Target: a lattice parameter a of 3.026 Å for Zn3Be2O5 (Imm2), within 0.003 Å. To get there, the share of Zn replaced by Mg is changed and each run is calculated in MACE 0.3.16 with MACE-MPA-0+D3(BJ). The available settings are 0, 33.3, 66.7 and 100 %, and no others can be run.

The first setting tried is 33.3 %, which gives 2.998 Å.

The value is below the target. To learn the direction, 100 % is tried next and gives 3.035 Å.

Since the target falls between 33.3 % and 100 %, the next run is at 66.7 %, between them: 3.026 Å.

This meets the target of 3.026 Å. Search ends.